Band gap across crystals that contain boron: finding a match to the target

The question is which of 13 crystals that contain boron has a band gap of 2.44 eV, within 0.09 eV. The band gap is calculated for one candidate at a time with vdW-DF-C09 in SIESTA 5.4.2. The geometries used here come from an earlier relaxation with PBEsol.

The table below gives the mean atomic mass of each candidate, which is already available.

| candidate | mean atomic mass (u) |
|---|---|
| Al2BP3 (P3m1) | 26.28 |
| ScAlB2N4 (R3m) | 18.70 |
| B2PN (I-42d) | 16.65 |
| Al5BAs6 (Pmm2) | 49.60 |
| TaMnB2 (Amm2) | 64.38 |
| ReB2 (P6_3/mmc) | 69.28 |
| B6P (R-3m) | 13.69 |
| AlInB2N4 (R3m) | 27.43 |
| FeB4 (Pnnm) | 19.82 |
| FeNiB2 (Amm2) | 34.04 |
| YAlB2N4 (R3m) | 24.19 |
| NbB (Cmcm) | 51.86 |
| Al8BC5 (R-3m) | 20.48 |

The choice of candidates is guided by earlier results for crystals that contain boron, in which a higher mean atomic mass has mostly gone together with a smaller band gap.

The first candidate is TaMnB2, and its band gap comes out at 0.00 eV. Being too low, this calls for a candidate with a mean atomic mass that is lower. B2PN, at 16.65 u, gives 2.33 eV. A linear estimate from the last two results points to a mean atomic mass of roughly 14.40 u. The nearest remaining crystal is B6P (13.69 u), and its result is 2.45 eV. This crystal fits the requirement, so no further candidates need to be checked.